8 crystals that contain nitrogen are candidates. Target band gap: 2.85 eV, within 0.09 eV. Each is calculated in turn with PBE+D3(BJ) in SIESTA 5.4.2. From earlier calculations, the candidates have the following mean nearest-neighbour distances.

```
candidate    structure  mean nearest-neighbour distance (Å)
In2AgAuI2N2         C2                                2.332
Sn3N4            I-43d                                2.106
In2BrN             R3m                                2.561
LuCuIN            P3m1                                2.188
AlGa2In3N6          Cm                                2.009
GaN           wurtzite                                1.962
AlGa2P2N          Imm2                                2.175
Al3BN4           P-43m                                1.737
```

In earlier results for crystals that contain nitrogen, the band gap is mostly smaller when the mean nearest-neighbour distance is larger. This is used to pick candidates. Start with Sn3N4. Its band gap is 0.49 eV. The result is too low, so GaN follows, its mean nearest-neighbour distance smaller at 1.962 Å. Result 1.83 eV. The last two results, joined by a straight line, reach the target at a mean nearest-neighbour distance of approximately 1.852 Å. The next candidate is therefore Al3BN4 (1.737 Å), giving 3.34 eV. The search stops here. Judging by the results so far and the rule that guided the search, the wanted crystal has a mean nearest-neighbour distance between 1.737 Å and 1.962 Å. None of the candidates not yet tried is in that range. The closest so far is Al3BN4, with 3.34 eV.